We look for the biaxial strain in the (001) plane that brings the density of ZrHfSi2O8 (I-4m2) to 5.521 g/cm³ (tolerance 0.020 g/cm³), using SevenNet-l3i5 in SevenNet 0.13.0. Runs are possible only at 0, +1.5, +3 and +4.5 %.

Starting at 0 %, the calculation returns 5.631 g/cm³. The value so far is too high. Since stretching a crystal usually lowers its density, the next run uses +3 %. It gives 5.403 g/cm³. The last two runs, joined by a straight line, point to about +1.4 %. The next run, at +1.5 %, the nearest available setting, gives 5.518 g/cm³. That is within the tolerance. The search ends after three runs.